The task is to find the biaxial strain in the (100) plane at which MnFePt6 (P4/mmm) has a density of 18.42 g/cm³, to within 0.01 g/cm³. The calculations use PBEsol in VASP. The choice of settings is limited to 0, +0.5, +1 and +1.5 %.

We start at +0.5 % and obtain 18.35 g/cm³. It is known that stretching a crystal usually lowers its density. The value so far is too low, so the next run uses 0 %, with a result of 18.42 g/cm³. The value is close enough to the target, so the search ends after two runs.